### Pressure as a control parameter for the lattice parameter a of Ti3VO8 (P-4m2)

The target is a lattice parameter a of 3.7759 Å for Ti3VO8 (P-4m2), with an accepted deviation of 0.0010 Å. The required pressure is found from a series of PET-OMat-S calculations in UPET. Only the settings 0, 2.5, 5 and 7.5 GPa are available for runs.

At 2.5 GPa, a value of 3.7913 Å is obtained in the first run.

So far the result is too high. It is known that pressure usually shortens the lattice parameters. The search is therefore moved to 5 GPa, and 3.7828 Å is obtained.

A linear estimate places the target at about 7.0 GPa. Since 7.5 GPa is the nearest setting available, the next run is made there, with a result of 3.7755 Å.

The search therefore ends, the target of 3.7759 Å having been reached within the tolerance after three runs.

A complete record of the runs is given in the following table, ordered as they were performed.

```
pressure (GPa)   a (Å)
2.5             3.7913
5               3.7828
7.5             3.7755
```